The aim is to establish, by PET-MAD-S 1.6 calculations in UPET, the shear strain between [001] and [010] at which the mean nearest-neighbour distance of In2Ag9Au (Cmmm) equals 2.914 Å to within 0.001 Å. Calculations can only be run at the following settings: 0, +1.12, +2.25 and +3.38 %.

We began at 0 %, which gives 2.925 Å. Because the first setting was at the edge of the range and its value was too high, the remaining settings all lie in one direction. +1.12 % follows and returns 2.920 Å.

A straight line through the last two runs reaches the target at about +2.5 %. The nearest available setting is +2.25 %, which gives 2.914 Å. This is within tolerance of the target, so the search ends after three runs.

The following table summarises every run, in the sequence in which each was made.

| strain (%) | mean nearest-neighbour distance (Å) |
|---|---|
| 0 | 2.925 |
| 1.12 | 2.920 |
| 2.25 | 2.914 |